Using PBE+U in VASP, we searched among 12 crystals of space group C2/m for one whose volume per atom is 11.02 Å³, allowing a deviation of 0.30 Å³, and calculated the candidates one by one.

The following table lists the candidates together with their mean atomic mass, known in advance.

| candidate | mean atomic mass (u) |
|---|---|
| Li2Mn9O19 | 27 |
| Gd3Ga7Cu4 | 87 |
| RbNa7Ni2O6 | 29 |
| FeNi4Ag3O8 | 46 |
| Ba2GdAg5Se6 | 103 |
| Ti9MnO20 | 27 |
| SmV4Cu3O12 | 37 |
| Li3CrFe4O8 | 27 |
| Rb2CoCuF6 | 41 |
| Rb2Ti3CrO9 | 34 |
| MnSbO3 | 45 |
| Cr3AlAg4O8 | 46 |

Earlier results for crystals of space group C2/m show that those with a higher mean atomic mass mostly also have a larger volume per atom, and this was used to guide the choice of candidates. For Cr3AlAg4O8, the first candidate, the volume per atom turned out to be 11.64 Å³. This is too high, so we turned next to a crystal with a lower mean atomic mass, namely Rb2CoCuF6, whose mean atomic mass is 41 u. It gave 15.24 Å³. Against our expectation, Rb2CoCuF6 took us further from the target, which shows that the mean atomic mass is not the only factor involved. The search went on nonetheless. Since the value lay above the target, the next candidate was Li2Mn9O19, which has a lower mean atomic mass of 27 u, and its calculation returned 11.01 Å³. This is the crystal that was sought, so the search ended here after three runs.